The question here is which biaxial strain in the (0001) plane gives W3MoTe2Se6 (P3m1) a density of 9.37 g/cm³, within 0.02 g/cm³, and we settled it with PBE+D3(BJ) calculations in GPAW 26.7.0. Calculations are available only at -1.5, -0.75, 0, +0.75 and +1.5 %, so the answer is limited to these settings.

The search began at 0 %, where the value is 9.16 g/cm³. So far the result is too low. Because stretching a crystal usually lowers its density, the search continued with −0.75 % and obtained 9.27 g/cm³.

By a linear estimate from the last two results the target lies near −1.43 %, so the next run was at −1.5 %, the closest available, giving 9.38 g/cm³. This lies within the tolerance around the target of 9.37 g/cm³, so the search ends after three runs.